Sought here is a crystal among 8 crystals of space group I4/mmm with a density of 8.3 g/cm³, within 0.2 g/cm³. Values come from PBE in VASP 6.6.1, one candidate at a time. Listed below: the known mean atomic mass of all candidates.

| candidate | mean atomic mass (u) |
|---|---|
| RbN | 49.74 |
| Mg2HfO4 | 41.59 |
| MgSi2C2 | 20.90 |
| Mg2Cl | 28.02 |
| Na4AgS3 | 37.00 |
| RuW3 | 163.15 |
| BiF2 | 82.33 |
| La2S | 103.29 |

Earlier results for crystals of space group I4/mmm show that those with a higher mean atomic mass mostly have a higher density. This guides the choice.

Starting with MgSi2C2 gives 2.2 g/cm³. Too low. Turning to a higher mean atomic mass, the next candidate is BiF2 (82.33 u), which gives 8.2 g/cm³. This crystal is the one sought, matching 8.3 g/cm³. The search ends after two runs.